# Searching crystals that contain molybdenum for a target maximum atomic spin moment

I look for a maximum atomic spin moment of 2.028 μB, within 0.080 μB, among 13 crystals that contain molybdenum. Each candidate is calculated separately with LDA in GPAW.

The density of states near the Fermi level of every candidate is already known from earlier calculations. I list them here.

| candidate | structure | DOS within 0.2 eV of the Fermi level (states/eV per atom) |
|---|---|---|
| RuMo | CsCl type | 2.104 |
| ReMoTe4 | P-6m2 | 0.611 |
| CoMoSi | half-Heusler | 1.461 |
| AlCo6Mo | P4/mmm | 1.187 |
| MnMoO4 | Cmmm | 0.498 |
| TaCo4Ni2Mo | Amm2 | 0.851 |
| NiMoSi | half-Heusler | 1.852 |
| MoSnO4 | Cmmm | 0.455 |
| MnMo | Cmmm | 1.138 |
| MnMoN2 | P6_3/mmc | 0.485 |
| CoMo | CsCl type | 2.014 |
| Sr2CrMoO6 | P4/mmm | 0.401 |
| CsMoF3 | cubic perovskite | 0.510 |

I rely on a trend seen in earlier results for crystals that contain molybdenum: a higher density of states near the Fermi level usually means a smaller maximum atomic spin moment. Starting with MoSnO4: 1.427 μB. That is below the target. Next is Sr2CrMoO6, with a lower density of states near the Fermi level of 0.401 states/eV per atom. Result: 2.014 μB. This is the crystal I was looking for.